Which share of Zn replaced by Mg gives Zn3Cd3Se2S4 (P3m1) a formation energy of -0.780 eV/atom, within 0.020 eV/atom? Each run is a PBE calculation in the unnamed plane-wave code. Only the settings 0, 33.3, 66.7 and 100 % are open for runs.

Run 1 at 0 % yields -0.688 eV/atom.

First run at an extreme setting: the value is too high. All remaining settings lie on one side of it. Next is 33.3 %, with a result of -0.776 eV/atom.

That is near enough to -0.780 eV/atom, so the search ends after two runs.